The aim is to find the biaxial strain in the (001) plane at which the volume per atom of HfTi3Si2Ge2 (Pm) reaches 15.78 Å³, within 0.02 Å³. Calculations with r2SCAN in VASP answer this. Runs were possible only at the settings -2.25, -1.5, -0.75 and 0 %.

The first run, at -1.5 %, gives 15.67 Å³. The value obtained so far is too low. Since stretching a crystal usually gives it more volume, the search moves to 0 %. This run gives 15.93 Å³.

The last two runs suggest, on a straight line, a setting of about -0.87 %. The closest available choice is -0.75 %, which gives 15.79 Å³. The result is within the tolerance. No further runs are needed.

Each run mentioned so far appears in the table below. Rows follow the order in which the runs were made.

```
strain (%)  volume per atom (Å³)
-1.5                       15.67
0                          15.93
-0.75                      15.79
```